Among 8 crystals of space group I222, which one has a minimum direct gap of 1.280 eV, within 0.030 eV? PBE calculations in VASP are run for one candidate at a time.

The mean atomic mass of each candidate is already known:

```
candidate	mean atomic mass (u)
BaAg2SnS4	75.0
Cs4VInP4	82.1
Na4VSbAs4	56.4
Na4NbSbAs4	60.6
BaAlGaTe4	106.3
Na4TaSbAs4	69.4
Ba4MgZnAs4	93.9
GaTlSe2	108.0
```

For crystals of space group I222, earlier results indicate that the minimum direct gap is mostly smaller where the mean atomic mass is higher. The search uses this to decide which candidate to try.

BaAg2SnS4 is calculated first. It gives 1.001 eV.

Below the target. A lower mean atomic mass is needed, so Na4NbSbAs4 comes next, with 60.6 u. Its result is 1.294 eV.

This crystal meets the target. Done.